Picking one of the bismuth-doped crystals by its change in volume per atom

In this example we search among 15 bismuth-doped crystals. The goal is a change in volume per atom of 5.2 %, within 0.1 %. We run PET-OMat-S calculations in UPET 0.3.1, one candidate after another. Before we start, let us look at what is known. Earlier calculations provide the distance to the site's neighbours of each candidate. The table lists them.

| candidate | crystal structure | defect | mean distance to neighbours (Å) |
|---|---|---|---|
| Si2GeSn | P3m1 | Bi-doped, cell of 36 atoms | 2.80 |
| CaH2 | Pnma | Bi-doped, cell of 24 atoms | 2.54 |
| Zn3SeS2 | P3m1 | Bi-doped, cell of 24 atoms | 2.64 |
| Cd3TeS2 | P3m1 | Bi-doped, −3% biaxial strain in the (0001) plane, cell of 24 atoms | 2.86 |
| SiGeSnN4 | Pm | Bi-doped, cell of 28 atoms | 2.18 |
| Ag2Te | P2_1/c | Bi-doped, cell of 24 atoms | 3.02 |
| MgHfAl2O6 | Imm2 | Bi-doped, cell of 40 atoms | 2.38 |
| K2CdSiSe4 | I-4 | Bi-doped, cell of 32 atoms | 2.93 |
| SnPb3TeSe3 | Cm | Bi-doped, cell of 32 atoms | 3.17 |
| CaSnO3 | R-3 | Bi-doped, cell of 40 atoms | 2.28 |
| Cd2TeSe | P3m1 | Bi-doped, cell of 36 atoms | 2.83 |
| NiCu2SnSe4 | I-4 | Bi-doped, cell of 32 atoms | 2.79 |
| ScInTe2 | R3m | Bi-doped, cell of 28 atoms | 3.06 |
| CdSi2SnO7 | C2 | Bi-doped, cell of 33 atoms | 2.13 |
| InTe | rock salt | Bi-doped, cell of 32 atoms | 3.17 |

Earlier work on bismuth-doped crystals gives us a hint. If the distance to the site's neighbours is larger, the change in volume per atom is mostly smaller. We follow this hint when choosing.

We start with Bi-doped Si2GeSn. The calculation gives 2.0 %.

The target is higher than this. We move to a crystal with a smaller distance to the site's neighbours. That is Bi-doped CdSi2SnO7, at 2.13 Å. The result is 5.2 %.

Here we have found the crystal we were looking for. No more candidates need checking.